We want to find, among 12 crystals that contain tin, a crystal whose minimum direct gap is 2.6 eV, allowing 0.1 eV. The minimum direct gap is calculated for one candidate after another with PBEsol in the unnamed plane-wave code. The table below gives the formation energy of the candidates, as found in earlier calculations.

```
candidate    structure  formation energy (eV/atom)
ZnSnO3             R32                     -1.5775
TiSnPb2O6        Fm-3m                     -1.9009
Ba2SrSn3O9      P4/mmm                     -2.2938
GeSnO4           F-43m                     -1.3692
SnSiO4          I4_1md                     -2.1336
Ti2SnO6             C2                     -2.4463
HfTiSn2O6         I4mm                     -2.4242
Sr2ZrSnO6        Fm-3m                     -2.8273
NaGaSnS4           I-4                     -0.7095
HfGeSn2O8           Pm                     -2.0916
Sn2Bi2O7         Fd-3m                     -1.5473
MgSn2Pb3Te6       C2/m                     -0.4124
```

In earlier results for crystals that contain tin, the formation energy and the minimum direct gap mostly move in opposite directions: a higher formation energy tends to come with a smaller minimum direct gap. This informs which candidate we take. First we calculate MgSn2Pb3Te6 and obtain 0.5 eV. The value falls short, so we go to TiSnPb2O6, whose formation energy of -1.9009 eV/atom is lower. We obtain 2.6 eV. This is the crystal we were looking for, and the search ends here.